At which share of N replaced by As does the lattice parameter c of GaN (wurtzite) come to 5.884 Å, within 0.070 Å? This is determined here by calculations with HSE06, carried out in the unnamed code. Runs can be performed at 0, 33.3, 50, 83.3 and 100 %, and at no settings in between.

We start at 0 %, where the calculation yields 5.178 Å. The opening run sat at one end of the available settings, and the value it produced was too low. The remaining candidates all lie on one side, so 33.3 % comes next. Its result is 5.596 Å. A linear estimate from the last two results places the target near 56 %, so the next run is at 50 %, the closest available setting. It yields 5.841 Å. The value is close enough to the target, and the search ends after three runs.